# Screening crystals of space group C2 for a target density

Which of 13 crystals of space group C2 has a density of 9.8 g/cm³, within 0.2 g/cm³? We calculate the density one candidate at a time with PBE in the unnamed plane-wave code. The candidates and their known mean atomic mass are as follows.

```
candidate	mean atomic mass (u)
ZnS4	38.7
CaH5	7.5
Si2GeO6	25.0
Zn2Cd3O5	54.8
CdS5	45.5
Pd2Bi2Te	151.7
Be3Cl2	19.6
CuSb2	102.4
B4N3	12.2
Si3Sn4	79.9
Hf2SiO6	53.5
Zn3S5	44.6
Al11Cu5	38.4
```

Since earlier results for crystals of space group C2 mostly pair a higher mean atomic mass with a higher density, we choose candidates accordingly.

We start with Zn2Cd3O5, which gives 6.8 g/cm³.

Since the value falls short, we try CuSb2, whose mean atomic mass is higher at 102.4 u. It gives 7.3 g/cm³.

The value is too low, and Pd2Bi2Te, having a higher mean atomic mass of 151.7 u, is therefore examined. It gives 9.8 g/cm³.

The search ends here, since this crystal is the one that matches 9.8 g/cm³.